Target: a volume per atom of 10.64 Å³ for ZnSiN2 (P3m1), with a tolerance of 0.02 Å³. The setting to vary is the biaxial strain in the (10-10) plane, and the calculations use PBE in VASP 6.6.1. Only the settings -1, 0, +1 and +2 % are available, so the search is limited to these values.

The search opens with a run at 0 %, which gives 10.77 Å³.

The current value is too high. From physics, stretching a crystal usually gives it more volume. That points us to -1 %, and the run gives 10.63 Å³. This is within the tolerance, so the search ends here.